There are 14 candidates, all of them crystals of space group P4/mmm. We want one with a density of 6.1 g/cm³, accurate to 0.3 g/cm³. The calculations use PET-OMAD-S, run in UPET 0.3.1.

The table below gives the known mean atomic mass of every candidate.

| candidate | mean atomic mass (u) |
|---|---|
| SrCaZr2O6 | 40.61 |
| PdRh | 104.66 |
| SnPb3Te4 | 156.34 |
| Li2MgSb | 39.99 |
| CdPbH4 | 53.94 |
| ZnCdO2 | 52.45 |
| CaPbSe2 | 101.31 |
| KNaNb2O6 | 34.39 |
| NaScPd2 | 70.20 |
| TiGa | 58.80 |
| Ti2PtW | 118.66 |
| SnSb | 120.23 |
| CaCdF4 | 38.08 |
| Ba2TeS | 108.58 |

We can use a trend found in earlier results for crystals of space group P4/mmm. In these crystals, the density is mostly higher where the mean atomic mass is higher. That guides our choice.

1. Step 1: calculate Li2MgSb. The result is 3.4 g/cm³.
2. This is too low. So we choose a crystal with a higher mean atomic mass: NaScPd2, with 70.20 u. It gives 6.4 g/cm³.

The value matches the target within the tolerance. This crystal is the one sought, found after two runs.